Which biaxial strain in the (100) plane gives In7Au4Bi (Amm2) a density of 9.589 g/cm³, within 0.010 g/cm³? Runs with PBE in GPAW 26.7.0 settle it. Calculations can be done at 0, +0.8, +1.6 and +2.4 % and at no other setting.

A run at +1.6 % yields 9.647 g/cm³.

The current value is too high. It is known that stretching a crystal usually lowers its density. This points to +2.4 %, and the run there gives 9.596 g/cm³. The result lies within the tolerance, so no further run is needed.